The aim here is to find which of 8 crystals with the rock-salt structure has a Young's modulus of 97 GPa within 10 GPa, calculating the Young's modulus with PET-OMat-S+D3(BJ) in UPET for one candidate at a time. The table below lists the mean nearest-neighbour distance of each candidate, as known from earlier calculations.

```
candidate,mean nearest-neighbour distance (Å)
BaS,3.194
MgSe,2.712
BaTe,3.498
BaSe,3.304
CsF,3.024
MgO,2.106
BaO,2.785
AlN,2.014
```

Earlier results for crystals with the rock-salt structure show that those with a larger mean nearest-neighbour distance mostly have a lower Young's modulus, and this guided the choice of candidates.

1. The search begins with BaSe, which gives a Young's modulus of 55 GPa.
2. Since the result lies below the target, the next candidate has a smaller mean nearest-neighbour distance. It is BaS, at 3.194 Å, and it gives 63 GPa.
3. From a straight line through the last two results, the target should lie at a mean nearest-neighbour distance of about 2.727 Å. Among the remaining crystals, MgSe, at 2.712 Å, is closest and gives 113 GPa.
4. Drawing a straight line through the last two points gives a mean nearest-neighbour distance of roughly 2.866 Å for the target, and the nearest remaining candidate, BaO (2.785 Å), yields 100 GPa.

The value is close enough to 97 GPa to identify this crystal as the one sought, after four runs.